## Finding the share of Zn replaced by Mg that gives Zn4SeS3 (Amm2) its wanted lattice parameter b

For Zn4SeS3 (Amm2), we search for the share of Zn replaced by Mg that brings the lattice parameter b to 8.021 Å, within 0.010 Å. Each run uses PBE in VASP. Only the settings 0, 25, 50 and 75 % are available for a run, and the search stays within them.

The first run, at 0 %, gives 7.807 Å.

The search starts at the end of the available range, but the value there is too low. As a result, every remaining candidate lies on one side, and 50 % comes next. It yields 7.990 Å.

The value moves toward the target without reaching it. A run further on, at 75 %, returns 8.060 Å.

The target of 8.021 Å lies between the results for 50 % and 75 %, two neighbouring settings, but neither result falls within the tolerance. The closest is 50 %, with 7.990 Å. A straight line between the two results reaches the target at about 61 %.